# Search for a target minimum direct gap among crystals that contain germanium

Calculations with HSE06@PBE in GPAW 26.7.0 are used to find, among 9 crystals that contain germanium, one whose minimum direct gap equals 2.28 eV within 0.20 eV. One candidate is calculated at a time. The geometries used here were obtained from an earlier relaxation with PBEsol.

The mean atomic mass, known for all candidates, is given in the table below.

<table>
<tr><th>candidate</th><th>mean atomic mass (u)</th></tr>
<tr><td>GeC3O8 (C2)</td><td>20</td></tr>
<tr><td>Ge2SnN4 (R3m)</td><td>46</td></tr>
<tr><td>Ge3N4 (P31c)</td><td>39</td></tr>
<tr><td>Zr2SiGeO8 (P3)</td><td>34</td></tr>
<tr><td>Ge3PbSe4 (Cm)</td><td>93</td></tr>
<tr><td>ZrGe3O8 (I-42m)</td><td>36</td></tr>
<tr><td>Si3GeO8 (P-4)</td><td>24</td></tr>
<tr><td>Si5GeC6 (P3m1)</td><td>24</td></tr>
<tr><td>Cs2Ge2BrCl5 (Cmmm)</td><td>67</td></tr>
</table>

The choice of candidate is guided by earlier results for crystals that contain germanium: where the mean atomic mass is higher, the minimum direct gap is mostly smaller.

The first calculation, for Si3GeO8, yields 7.11 eV.

The value is above the target. Next comes a crystal with a higher mean atomic mass: Cs2Ge2BrCl5, at 67 u. Its result is 1.12 eV.

Too low, so the search moves to a lower mean atomic mass. Ge2SnN4, with 46 u, gives 2.16 eV.

The result is close enough to 2.28 eV, so this is the crystal that was looked for. The search took three runs.